Using Quantum ESPRESSO 7.5 with PBE, we looked for the pressure at which HfO2 (P4_2/nmc) attains a lattice parameter a of 3.592 Å, accepting results within 0.002 Å. Runs are available at 0, 2, 4 and 8 GPa and at no other settings.

The first run, at 4 GPa, gives 3.583 Å. The value so far is too low. Since pressure usually shortens the lattice parameters, the next run moved to 2 GPa, which gave 3.593 Å. This meets the target of 3.592 Å within the tolerance, which concludes the search. If we interpolate between the calculated points, a value of exactly 3.592 Å corresponds to about 2.20 GPa.